Searching crystals that contain hafnium for a given band gap

This part of the data set asks which of 14 crystals that contain hafnium has a band gap of 3.17 eV, within 0.10 eV. The band gap is calculated for one candidate at a time with rMS-RPBEl in VASP. For each candidate, the mean nearest-neighbour distance is already known from previous calculations. These values are listed below.

```
candidate,structure,mean nearest-neighbour distance (Å)
Ba2HfTaO6,Fm-3m,2.23
HfGeO4,Cmmm,1.95
Zr2HfTiS4O4,C2,2.11
Hf2Co,I4/mcm,2.67
Zr2HfTiO8,C222,2.03
Mg2HfGeSe6,R3,2.63
HfTi2C3,Immm,2.20
Sc2HfN3,P-3m1,2.25
Zr2HfTiS8,C222,2.48
Zr2HfTiS6O2,C2,2.21
Zr2HfTiS2O6,C2,2.03
HfS2,Pca2_1,2.53
HfPbO3,R3m,2.12
HfInCu2,Heusler,2.75
```

Among crystals that contain hafnium, earlier results suggest that the band gap mostly falls as the mean nearest-neighbour distance rises. The search uses this to choose the next candidate. First, HfInCu2 is calculated. Its band gap is 0.00 eV. That is below the target. The next candidate therefore has a smaller mean nearest-neighbour distance: Zr2HfTiO8, at 2.03 Å, which gives 3.26 eV. The search stops here, since this crystal is the one that was looked for.